Among 12 crystals of space group Imma that contain oxygen, I searched for a longitudinal speed of sound of 4.8 km/s within 0.1 km/s, running PBEsol in VASP for one candidate at a time.

Earlier calculations give the following mean nearest-neighbour distances for the candidates:

```
candidate  mean nearest-neighbour distance (Å)
SnSO                                     2.255
Y2HfTiO7                                 2.042
MgGaInO4                                 2.024
ScAlO3                                   1.915
LaGaO3                                   2.055
MgScGaO4                                 2.007
SrPbO3                                   2.234
MgAlGaO4                                 1.941
YAlO3                                    1.955
Sr3SiO                                   2.647
AlInO3                                   1.940
CdAl2O4                                  1.889
```

For crystals of space group Imma that contain oxygen, previous results show a trend: larger mean nearest-neighbour distance, mostly lower longitudinal speed of sound. The choice of candidates follows it.

CdAl2O4 first: 7.7 km/s.

Since the value is too high, a larger mean nearest-neighbour distance is needed. SnSO, with 2.255 Å, gives 4.8 km/s.

That is close enough to 4.8 km/s to be within the tolerance, so this crystal is the one sought.